This search targets an in-plane stress of 1.4 GPa, within 0.3 GPa, for La2Al3In (Pmm2). The variable is the biaxial strain in the (001) plane, and PBEsol calculations in the unnamed plane-wave code supply each value. Only the settings -2, -1, +1 and +2 % enter the calculations, so the answer must come from among them.

A first run at −1 % returns −1.4 GPa. The current result is too low, and more stretching needs more tensile stress. The next run therefore uses +2 % and yields 2.6 GPa. From the last two runs, a linear estimate gives about +1.1 %. The nearest setting we can use is +1 %, which yields 1.3 GPa. This is within the tolerance of the target value, so the search ends.

The next table sets out each of these runs in the order in which they were performed.

```
strain (%)  in-plane stress (GPa)
−1                           −1.4
2                             2.6
1                             1.3
```